The question was which of 15 point defects in crystals that contain oxygen had a change in volume per atom of 2.4 %, within 0.2 %. It was answered by PBEsol calculations in the unnamed code, one candidate after another.

For each candidate, the distance to the site's neighbours from earlier calculations is given here.

```
candidate   crystal structure                      defect  mean distance to neighbours (Å)
Zn3GaInO6                 R3m  Sn-doped, cell of 44 atoms                            2.121
LuYTa2O8                   C2                     12.5% N                            1.991
ScSbO4                    I-4  Cd-doped, cell of 48 atoms                            2.116
SiGe3O8                    C2  In-doped, cell of 48 atoms                            2.021
Na2Nb4O11                C2/m  Cu-doped, cell of 34 atoms                            2.311
BaLa2PdO5              P4/mbm  Fe-doped, cell of 36 atoms                            1.945
Ag3SO4F                 P-43m  Cd-doped, cell of 36 atoms                            2.319
Mg3Zn2O5                 R-3m   P-doped, cell of 40 atoms                            2.317
Ta2O5                    Pmmn                    6.25% Sb                            1.985
In2CuO4                spinel  Zn-doped, cell of 28 atoms                            2.119
MgZn4CdO6                  Cm   N-doped, cell of 24 atoms                            1.980
ZnGa2O4                spinel  Co-doped, cell of 28 atoms                            1.926
Sc2Ge2O7                 C2/m  Si-doped, cell of 33 atoms                            1.644
Ba3ZrHf2O9             P4/mmm  Fe-doped, cell of 30 atoms                            1.982
TaInO4                   P2/c                     3.12% P                            2.434
```

The choice of the next candidate was guided by earlier results for point defects in crystals that contain oxygen: in these, a larger distance to the site's neighbours was mostly found together with a larger change in volume per atom. First, LuYTa2O8 with 12.5% N was calculated, giving 1.2 %. The value fell short of the target, so the search moved to a larger distance to the site's neighbours, taking Cd-doped ScSbO4 (2.116 Å). It gave -2.5 %. The result for Cd-doped ScSbO4 moved away from the target, against the rule of thumb, so the distance to the site's neighbours was not all that mattered. The search continued. Being too low, this pointed to a crystal with a larger distance to the site's neighbours. The choice was Cd-doped Ag3SO4F, with 2.319 Å, and it gave 0.8 %. From the last two results, a straight line pointed to a distance to the site's neighbours of about 2.417 Å. The remaining crystal closest to this was TaInO4 with 3.12% P, with 2.434 Å. Its result was 2.3 %. With this, the crystal matching 2.4 % had been found, after four runs.